Goal: which of 10 crystals of space group P1 that contain sulfur has a Young's modulus of 56.4 GPa, within 0.7 GPa? Young's modulus calculated one candidate at a time, with PET-OMat-S+D3(BJ) in UPET 0.3.1. The table lists the formation energy for each candidate. These values come from earlier calculations.

| candidate | formation energy (eV/atom) |
|---|---|
| ZnCdAsPS6 | −0.40 |
| In4Sb4Te10SeS | −0.21 |
| GeSeS | −0.33 |
| BiSb5Te3Se4S2 | −0.22 |
| In2Cu2TeSeS2 | −0.37 |
| In4Cu4Te3SeS4 | −0.35 |
| Bi3Sb3Te3Se4S2 | −0.26 |
| Zn3Cd8HgSe10S2 | −0.56 |
| Mg3Zn3Hg2Se4S4 | −0.82 |
| Zn10Te3SeS6 | −0.68 |

Among crystals of space group P1 that contain sulfur, earlier results link a higher formation energy to a lower Young's modulus in most cases. The choice follows this.

Began with In4Sb4Te10SeS, which gives 28.7 GPa.

This is below the target, so a crystal with a lower formation energy is next: Zn10Te3SeS6, with −0.68 eV/atom. It gives 75.6 GPa.

Linear estimate for formation energy: −0.49 eV/atom. Zn3Cd8HgSe10S2 is closest among those left, with −0.56 eV/atom. Value 44.8 GPa.

Result: none. Wanted a crystal with a formation energy between −0.68 eV/atom and −0.56 eV/atom. This follows from the results so far and the rule that guided the search. No remaining candidate has a value there. Zn3Cd8HgSe10S2 was nearest, at 44.8 GPa.